**Search over biaxial strain in the (001) plane for a target volume per atom of Cu (fcc)**

This search looked for the biaxial strain in the (001) plane that brought the volume per atom of Cu (fcc) to 11.892 Å³, within 0.008 Å³, using MEAM calculations in LAMMPS 22 Jul 2025. No runs were possible at settings other than -0.8, 0, +0.8 and +1.6 %.

The starting point was 0 %, where the value came out as 11.794 Å³.

The last value was too low. The next setting, +1.6 %, was taken from the side indicated by the fact that stretching a crystal usually gives it more volume, and the run gave 11.897 Å³. This met the target within the tolerance. In all, two runs were made.